This search aims to find the thickness of a film with (11-20) faces at which HfMoN2 (P-6m2) attains a surface energy of 2.04 J/m², to within 0.01 J/m², using PBE calculations in Quantum ESPRESSO 7.5. Because the runs could be performed only at 4.4, 5.9, 7.4 and 8.9 Å, the search for the wanted value is restricted to these settings.

A first calculation at 4.4 Å gives 2.23 J/m². With the first run at a limit of the range and its value too high, the search could move in one direction only. It turned next to 5.9 Å, and the result was 2.11 J/m².

The last step went the right way but not far enough, so the next run is at 8.9 Å, further on. It gives 2.03 J/m². This meets the target of 2.04 J/m² within the tolerance, and the search stops.